Calculations with PBE in VASP are used to find the biaxial strain in the (001) plane at which the density of Na2MnZnSb2 (P-4m2) equals 4.488 g/cm³ to within 0.010 g/cm³. Within this work, runs are possible at 0, +1, +2 and +3 % and at no other settings.

The first run, at 0 %, gives 4.629 g/cm³. It is known that stretching a crystal usually lowers its density. With the present value too high, the next run therefore uses +2 %, which yields 4.513 g/cm³.

Moving on in the same direction, the next run is at +3 % and gives 4.457 g/cm³. The search ends without a match. Between +2 % and +3 %, which are neighbours among the available settings, the result passes the target of 4.488 g/cm³, yet both values stay outside the tolerance. Of the two, +2 % comes closest, at 4.513 g/cm³, and linear interpolation places the target near +2.4 %.